Here we want to know what biaxial strain in the (0001) plane brings the volume per atom of Li3N (P6/mmm) to 10.81 Å³, within a tolerance of 0.04 Å³. Each step is a calculation with PBEsol using the unnamed plane-wave code. You cannot pick any value you like here. Runs are possible at -2, -1, 0, +1 and +2 %, and at no other settings.

At +1 %, the first run comes out at 11.04 Å³. So far the value is too high. Since stretching a crystal usually gives it more volume, the next setting should lie on the side this points to, so we try −1 %. It gives 10.62 Å³. Using a straight line through the two latest results, the estimate is about −0.1 %. The closest setting we can use is 0 %, and it yields 10.83 Å³. That is within the tolerance of the target, so the search is finished.